In this section I look among 13 crystals of two elements for one whose minimum optical phonon frequency is 68.1 cm⁻¹, to within 5.0 cm⁻¹. Each candidate was calculated in turn with r2SCAN, using the unnamed plane-wave code.

From earlier calculations, the volume per atom of each candidate is already known. I list these values in the following table.

| candidate | structure | volume per atom (Å³) |
|---|---|---|
| LiO | P6_3/mmc | 7.96 |
| Nb2Mo3 | I4/mmm | 16.48 |
| RuS2 | Pa-3 | 14.89 |
| CdS | R3m | 25.39 |
| ZnSe | wurtzite | 22.78 |
| RuSe2 | Pa-3 | 17.74 |
| Ge3Sn | P6_3mc | 25.83 |
| Zr3Hf | Cu3Au type | 23.06 |
| ZrO2 | Pbca | 13.35 |
| GaAs | NiAs type | 19.11 |
| Ge2C | P-3m1 | 15.34 |
| Cr2S3 | R-3 | 17.22 |
| SrSi2 | R-3m | 24.91 |

Earlier results for crystals of two elements show that those with a larger volume per atom mostly have a lower minimum optical phonon frequency. I use this to guide the choice of the next candidate. I began with LiO, for which the minimum optical phonon frequency comes out as 135.5 cm⁻¹. Too high. The next choice is therefore Ge2C, with a larger volume per atom of 15.34 Å³. Its result is 69.7 cm⁻¹. I stop here, since this crystal meets the target of 68.1 cm⁻¹.